To find a band gap of 2.47 eV, within 0.03 eV, among 10 crystals that contain gallium, I ran PBE0@PBE calculations in GPAW for one candidate after another. The geometries used here come from an earlier relaxation with PBE+D3(BJ). Each candidate's mean atomic mass, which was available beforehand, is given below.

```
candidate      structure  mean atomic mass (u)
GaB3PN3               Cm                    22
GaB5P2N4            Amm2                    20
AlGa3Se4            P3m1                    69
Al2GaIn3Se4S2         Cm                    71
Al2GaIn3Se3S3         Cm                    67
Ga3In3Se4S2           Cm                    78
Ga2TeSe              R3m                    87
Ga3TeSe2              Cm                    82
Ga4TeSe3            P3m1                    80
GaInSeS               Cm                    74
```

Earlier results for crystals that contain gallium show that those with a higher mean atomic mass mostly have a smaller band gap, and this is used to guide the choice of candidates.

The first candidate is GaInSeS, with a calculated band gap of 2.09 eV. Too low, so Al2GaIn3Se3S3 was next, as its mean atomic mass of 67 u is lower. The result was 2.51 eV. A linear estimate from the last two results points to a mean atomic mass near 68 u. The closest remaining candidate is AlGa3Se4, at 69 u, which gives 2.47 eV. The result agrees with 2.47 eV, which identifies this crystal as the one sought.